Selecting crystals of space group C2/m by their mean nearest-neighbour distance

We looked for a mean nearest-neighbour distance of 2.3938 Å, within 0.0400 Å, among 9 crystals of space group C2/m. One candidate at a time was calculated with rev-vdW-DF2 in VASP.

The following table lists the mean atomic mass, which is known for every candidate.

| candidate | mean atomic mass (u) |
|---|---|
| FeNiI4 | 104 |
| FePS3 | 37 |
| NiH2O2 | 19 |
| Ta2PdSe6 | 105 |
| PbHClO | 65 |
| HgCdTe2 | 142 |
| CoAuAs4 | 93 |
| NiPS3 | 37 |
| SnPbBr4 | 108 |

The search is guided by a trend seen in earlier results for crystals of space group C2/m. In these, a higher mean atomic mass is mostly accompanied by a larger mean nearest-neighbour distance.

PbHClO was calculated first and gave a mean nearest-neighbour distance of 1.7636 Å.

Since the value was below the target, we chose a crystal with a higher mean atomic mass. The choice was SnPbBr4, at 108 u, which gave 3.0217 Å.

A linear estimate from the last two results places the target near a mean atomic mass of 87 u. The closest remaining candidate is CoAuAs4 (93 u), which gave 2.5471 Å.

The search ended without a match. Given the results so far and the rule that guided the search, the wanted crystal should have a mean atomic mass between 65 u and 93 u. None of the untried candidates falls within this interval. The closest result was that of CoAuAs4, at 2.5471 Å.